Problem: which of 11 crystals that contain germanium has a band gap of 2.152 eV, within 0.200 eV? The band gap is calculated for one candidate at a time with PBE in GPAW. Earlier calculations give the following values of mean nearest-neighbour distance for the candidates.

| candidate | mean nearest-neighbour distance (Å) |
|---|---|
| KNaGeF6 (F-43m) | 2.01 |
| GeSb (CsCl type) | 3.10 |
| SiGe3C2S2O2 (P1) | 1.88 |
| Si3Ge3PbC (R3m) | 2.21 |
| Si2Ge3SnN8 (R-3m) | 1.89 |
| Hf3GeO8 (C2/m) | 2.00 |
| SiGeO4 (I-4) | 1.67 |
| TiGe2 (I4/mmm) | 2.77 |
| SiGe2PbO8 (C2) | 1.75 |
| SrGeN2 (P4/nmm) | 2.07 |
| Si3Ge4Pb (Cm) | 2.47 |

Since earlier results for crystals that contain germanium show that a larger mean nearest-neighbour distance mostly comes with a smaller band gap, the mean nearest-neighbour distance serves as a guide.

A first calculation on SiGeO4 returns 4.489 eV.

To bring the result down, the search picks a crystal with a larger mean nearest-neighbour distance: Si3Ge3PbC (2.21 Å). It gives 0.000 eV.

From a linear estimate, the target corresponds to a mean nearest-neighbour distance near 1.95 Å. The closest remaining crystal is Hf3GeO8, at 2.00 Å, and its result is 2.258 eV.

So Hf3GeO8 is the answer, with 2.258 eV, found after three runs.